**AlP (wurtzite): finding the right strain along [1-100] under uniaxial stress for a target mean nearest-neighbour distance**

Task: tune the strain along [1-100] under uniaxial stress until AlP (wurtzite) has a mean nearest-neighbour distance of 2.367 Å, within 0.001 Å. All runs are PET-OMat-S+D3(BJ) in UPET. The available settings are limited to 0, +1, +2 and +3 %, and the answer must be sought among these.

At +2 % the first run comes out at 2.364 Å.
+3 % is the next setting to try, since the current value is too low and stretching a crystal usually moves its atoms apart. It comes out at 2.367 Å.
That matches 2.367 Å within the tolerance. Search finished.